Which of the crystals of space group Immm that contain boron had the density we wanted

Among 11 crystals of space group Immm that contain boron, we looked for a crystal whose density came to 1.53 g/cm³, to within 0.30 g/cm³, running PBE in VASP 6.6.1 for one candidate at a time. The mean atomic mass of every candidate was already known and was listed as follows.

```json
[
  {"candidate": "HfB", "mean atomic mass (u)": 94.65},
  {"candidate": "PdRu2B4", "mean atomic mass (u)": 50.26},
  {"candidate": "Li2B", "mean atomic mass (u)": 8.23},
  {"candidate": "Ga3BAs2", "mean atomic mass (u)": 61.64},
  {"candidate": "AlIn2B2As", "mean atomic mass (u)": 58.86},
  {"candidate": "AlB2H2", "mean atomic mass (u)": 10.12},
  {"candidate": "ZrNb2B4", "mean atomic mass (u)": 45.75},
  {"candidate": "Li3BH6", "mean atomic mass (u)": 3.77},
  {"candidate": "Mn3B4", "mean atomic mass (u)": 29.72},
  {"candidate": "K2SiB2", "mean atomic mass (u)": 25.58},
  {"candidate": "MgB2Te4", "mean atomic mass (u)": 79.47}
]
```

The choice was guided by earlier results for crystals of space group Immm that contain boron, where those with a higher mean atomic mass mostly also had a higher density. The first candidate was Mn3B4, and its density came out as 6.16 g/cm³. It was too high, so we went for a crystal with a lower mean atomic mass. That was Li3BH6, at 3.77 u, and it came out at 0.76 g/cm³. A straight line through the last two results put the target at a mean atomic mass of about 7.47 u. Of the crystals left, Li2B came nearest, with 8.23 u, and it gave 1.47 g/cm³. That matched the target of 1.53 g/cm³, and the search ended after three runs.